At which biaxial strain in the (001) plane does Sr3HfRuO7 (I4mm) reach a maximum atomic spin moment of 1.426 μB, within 0.020 μB? We settle this with PBE calculations done in VASP. Only the settings -0.8, 0, +0.8 and +1.6 % are available for runs.

The first run, at 0 %, gives 1.470 μB.

That is too high, and one run does not tell us which way to go, so we made a second run at -0.8 %. It gives 1.376 μB.

The search ends without a match. The target, 1.426 μB, falls between the results for the neighbouring settings -0.8 % and 0 %, and both lie outside the tolerance. We report 0 %, with 1.470 μB, as the closest. A linear interpolation suggests the target would be reached at about -0.37 %.